### The shear modulus of crystals of three elements and the search for a target value

Among 15 crystals of three elements, one with a shear modulus of 125.50 GPa, within 5.00 GPa, is sought. Candidates are calculated one at a time with PET-MAD-S 1.6 in UPET. The following values of mean nearest-neighbour distance for the candidates come from earlier calculations.

```
candidate         mean nearest-neighbour distance (Å)
Zn4Te3Se (P-43m)                               2.5520
HfGeO4 (Cmmm)                                  1.9267
MgZnO2 (R-3m)                                  2.1124
Sr2AgPt (R3m)                                  2.9611
LiSbTe2 (R-3m)                                 3.0289
Ti2GaC (R-3m)                                  2.2875
Ga3SbAs2 (P3m1)                                2.4840
La2Se2S (P-6m2)                                2.9165
ScH2F (P4/mmm)                                 1.9635
W2Si3Ge (Amm2)                                 2.6041
TaNbC2 (Imma)                                  2.2289
Zn5Te4Se (R3m)                                 2.5866
BaPtPb (P-6m2)                                 3.0443
Mg3Se2S (P-3m1)                                2.6840
TiRu2W (P4/mmm)                                2.6458
```

Among crystals of three elements, a larger mean nearest-neighbour distance mostly goes with a lower shear modulus, according to earlier results. The choice of candidate follows this.

Calculated first, BaPtPb gives a shear modulus of 11.81 GPa.

That is too low, so a crystal with a smaller mean nearest-neighbour distance comes next: Ti2GaC, with 2.2875 Å. It gives 99.01 GPa.

A straight line through the last two results puts the target at a mean nearest-neighbour distance of about 2.0576 Å. Of those left, MgZnO2 comes nearest (2.1124 Å), and it gives 90.79 GPa.

With MgZnO2, the result moves away from the target despite its mean nearest-neighbour distance. The rule of thumb is only a guide, and the search continues. Since the value is too low, HfGeO4 follows, with its smaller mean nearest-neighbour distance of 1.9267 Å. The result is 127.75 GPa.

It is therefore the crystal that was sought, and no further candidates need checking.